For CeAuSn (P6_3mc), we look for the strain along [0001] under uniaxial stress at which the density of states near the Fermi level equals 2.379 states/eV per atom within a tolerance of 0.007 states/eV per atom. The answer is found by running RPBE calculations in GPAW 26.7.0 at several settings. Structural relaxation was done in a separate, earlier step with PBEsol, and the values here were computed on the resulting structures. Runs can be carried out at -1, 0, +1 and +2 % and at no other settings.

The first run, at -1 %, gives 2.329 states/eV per atom. The search began at one end of the settings, where the result turned out too low. Only one direction was left open after that, and the following run, at +1 %, gave 2.423 states/eV per atom. According to a linear estimate based on the last two runs, the target is reached at about +0.1 %. The nearest available setting is 0 %, where the result is 2.378 states/eV per atom. As this lies within the tolerance of the target, the search ended at this point.